Among 9 crystals that contain lithium, a crystal with a Debye temperature of 211 K, within 8 K, is sought. Each Debye temperature comes from a PBEsol calculation in VASP 6.6.1, done one candidate after another.

For every candidate, the mean atomic mass is known in advance:

```
candidate         mean atomic mass (u)
LiRhO2 (R-3m)                    35.46
Li2Ga2TeO3 (C2)                  41.12
NaLi5As2 (P3m1)                  25.94
Li3Sb (Fm-3m)                    35.65
K2Li2TeS (Imma)                  41.96
LiPd7 (Fm-3m)                    93.99
LiGaInPt (F-43m)                 96.64
LiGaS2 (P-3m1)                   35.20
Li8TeS3 (Pm-3m)                  23.28
```

For crystals that contain lithium, earlier results indicate that the Debye temperature is mostly lower where the mean atomic mass is higher, which informs the choice of candidate. NaLi5As2 is the first candidate. Its Debye temperature is 399 K. Too high. Next comes LiPd7, whose mean atomic mass is higher at 93.99 u, and it gives 320 K. Since the result is too high, LiGaInPt is chosen for its higher mean atomic mass (96.64 u). It gives 216 K. This is within the tolerance of the target, so this crystal is the one sought.